Finding the biaxial strain in the (010) plane at which Fe4PdPt3 (Cmmm) reaches a target density

We look for the biaxial strain in the (010) plane that brings the density of Fe4PdPt3 (Cmmm) to 13.43 g/cm³ (tolerance 0.01 g/cm³), using PET-OMat-S in UPET. Runs are possible only at -0.5, 0, +0.5 and +1 %.

The first try uses 0 % and yields 13.62 g/cm³. Because stretching a crystal usually lowers its density, a value that is too high calls for a step toward +0.5 %. That run yields 13.53 g/cm³. The last two runs, joined by a straight line, point to about +1.06 %. The next run, at +1 %, the nearest available setting, gives 13.43 g/cm³. The result is close enough to the target of 13.43 g/cm³. The search stops here.

In order of execution, the runs are as follows.

\begin{tabular}{lr}
\hline
strain (\%) & density (g/cm³) \\
\hline
0 & 13.62 \\
0.5 & 13.53 \\
1 & 13.43 \\
\hline
\end{tabular}